We look for a crystal with a mean nearest-neighbour distance of 2.4875 Å, allowing 0.0200 Å. There are 12 candidates, all crystals that contain cobalt. The calculations use RPBE in SIESTA, one candidate at a time. Known values of the mean atomic mass for all candidates:

| candidate | mean atomic mass (u) |
|---|---|
| CoAu (P4/mmm) | 128.0 |
| Co4AgRh (P-6) | 74.4 |
| Co2Ni2PtSi3 (Pm) | 64.3 |
| Al2Co (Fddd) | 37.6 |
| CoNi3Si8 (Cmmm) | 38.3 |
| CoNi3Sn4 (R3) | 88.7 |
| MnCoO2 (R-3m) | 36.5 |
| CoF2 (rutile) | 32.3 |
| Co6WMo (P-6m2) | 79.2 |
| Al4CoPt (I422) | 60.3 |
| TaCo2Rh (P4/mmm) | 100.4 |
| Co2PdRuSi8 (P4/mmm) | 45.8 |

We choose by mean atomic mass. For crystals that contain cobalt, a higher mean atomic mass has mostly gone with a larger mean nearest-neighbour distance.

First candidate: CoNi3Sn4. Result: 2.6773 Å. Too high. Next is Al4CoPt, whose mean atomic mass is lower (60.3 u). The result is 2.5702 Å. A linear estimate from the last two results gives a mean atomic mass of about 38.4 u. The closest remaining candidate is CoNi3Si8 (38.3 u). Its result is 2.3430 Å. A straight line through the last two results puts the target at a mean atomic mass of about 52.3 u. Of those left, Co2PdRuSi8 comes nearest, with 45.8 u. It gives 2.3654 Å. Answer: none. After four runs, the wanted mean atomic mass should fall between 45.8 u and 60.3 u. None of the remaining candidates has a mean atomic mass in that interval. The nearest result was Al4CoPt's, at 2.5702 Å.